Calculations with PBEsol in VASP are used to determine the biaxial strain in the (0001) plane at which LuB2 (P6/mmm) reaches a mean nearest-neighbour distance of 2.0985 Å, allowing a deviation of 0.0010 Å. Calculations are available only at -1.5, -1, -0.5 and 0 %, so the answer can be given only in terms of these settings.

Starting at 0 %, the first run returns 2.1063 Å. The value obtained so far is too high, and since stretching a crystal usually moves its atoms apart, the next run was placed at −1 %, which gave 2.0916 Å. The last two runs, joined by a straight line, suggest that the target lies at about −0.53 %. The next run therefore uses −0.5 %, the nearest setting available, and gives 2.0989 Å. No further calculation is required, as this result already lies within the tolerance.